Our question concerns RuSn2 (I4/mcm): which thickness of a film with (101) faces yields a mean nearest-neighbour distance of 2.6851 Å within 0.0030 Å? We proceed by running PBEsol calculations in VASP. Calculations are available only at 4.2, 6.4, 8.5 and 10.6 Å, so the answer has to be one of these settings.

A first calculation at 10.6 Å yields 2.7017 Å. Too high at the outermost setting: the remaining candidates all lie on one side. Moving to 6.4 Å, we obtain 2.6720 Å.

The target lies between the results at 6.4 Å and 10.6 Å, so the next run is at 8.5 Å, between the two. It gives 2.6860 Å. Since this is within the tolerance of the target value, the search is complete after three runs.